The aim was to find the pressure at which the elastic constant C12 of TiH2 (I4/mmm) reached 132.2 GPa, within 1.0 GPa. Calculations with PBEsol in VASP were used. Runs were possible only at 0, 3, 6, 9 and 12 GPa.

The search started at 0 GPa, which gave 110.9 GPa.

Since the opening run sat at the edge of the available settings and came out too low, only one direction was left to search. 3 GPa followed and returned 117.9 GPa.

From a straight line through the last two points, the target lay at about 9.1 GPa. A run at the nearest available setting, 9 GPa, returned 131.9 GPa.

The tolerance was met at this point, and the search for 132.2 GPa was complete.